This search looked for the share of S replaced by Se that brought the maximum zone-centre vibration frequency of SnS2 (CdI2 type) to 290 cm⁻¹, with a tolerance of 5 cm⁻¹, using r2SCAN+D3(BJ) in the unnamed code. The workflow allowed runs at 0, 12.5, 50, 87.5 and 100 % and at no other settings.

The search began at 0 %, which gave 345 cm⁻¹.

A value that was too high came from the first run, which had used the setting at the end of the range. The search therefore continued with 12.5 % on the only side left, and this run gave 338 cm⁻¹.

From the last two runs, a linear estimate placed the target near 98 %. The nearest available setting, 100 %, gave 251 cm⁻¹.

A straight line through the last two runs reached the target at about 61 %. The nearest setting available was 50 %, which gave 316 cm⁻¹.

The last two runs, joined by a straight line, pointed to about 70 %. At 87.5 %, the closest available setting, the result was 289 cm⁻¹.

This value was accepted as within the tolerance, which ended the search.